Finding the biaxial strain in the (0001) plane at which Y2ScInN4 (R3m) reaches a chosen mean nearest-neighbour distance

Problem: at which biaxial strain in the (0001) plane does the mean nearest-neighbour distance of Y2ScInN4 (R3m) reach 2.2835 Å, within 0.0020 Å? We answer this with PBEsol calculations in VASP. Calculations are available only at the following settings: -4.5, -3, -1.5 and 0 %.

The first run, at 0 %, gives 2.3342 Å. The value so far is too high. Because stretching a crystal usually moves its atoms apart, the next setting should lie on the side this indicates, so we try -3 %. It gives 2.3011 Å. Fitting a straight line to the last two results puts the target at roughly -4.6 %. Running at -4.5 %, the nearest setting, gives 2.2849 Å. We have reached the target of 2.2835 Å within the tolerance, so we stop.